Adjusting biaxial strain in the (001) plane to reach a target minimum direct gap for HfTiO4 (I-4m2)

This section describes a search for the biaxial strain in the (001) plane at which the calculated minimum direct gap of HfTiO4 (I-4m2) equals 2.555 eV within 0.009 eV. All runs used PBEsol as implemented in VASP 6.6.1. Runs are available at -2.4, -1.6, -0.8 and 0 % and at no other settings.

The first run, at 0 %, gives 2.509 eV. Since the first run was made at an extreme setting and the value obtained was too low, the remaining settings all lie on one side. Of these, −0.8 % is the next, and it gives 2.557 eV.

As this falls within the tolerance, the search stops, having taken two runs in total. Exactly 2.555 eV would be expected near −0.767 %, as estimated by interpolation between the runs.